ZrTi2Pb3O9 (Cmmm): the pressure that gives a lattice parameter b of 16.93 Å within 0.01 Å is sought. Each run uses r2SCAN in the unnamed code. The grid of settings is fixed at 0, 2.5, 5 and 7.5 GPa, so every run has to use one of these.

Run 1: 0 GPa, result 17.01 Å.
Current result: too high. Because pressure usually shortens the lattice parameters, 5 GPa is the setting to try next. The run gives 16.85 Å.
Drawing a line through the last two results gives about 2.5 GPa. At 2.5 GPa the result is 16.93 Å.
This result is close enough to 16.93 Å, and the search ends.